The aim is to find the strain along [0001] under uniaxial stress that brings the volume per atom of CuAg (R-3m) to 14.30 Å³, within 0.01 Å³. This is done by a sequence of calculations with PBEsol in GPAW 26.7.0. The settings open to calculation are restricted to -1.5, -0.75, 0, +0.75 and +1.5 %.

The starting point is 0 %, for which 14.25 Å³ is found.

The value obtained so far is too low. Since stretching a crystal usually gives it more volume, the next run is made at +0.75 %, which gives 14.30 Å³. The deviation from the target of 14.30 Å³ is within the tolerance, so the search stops here, after two runs in all.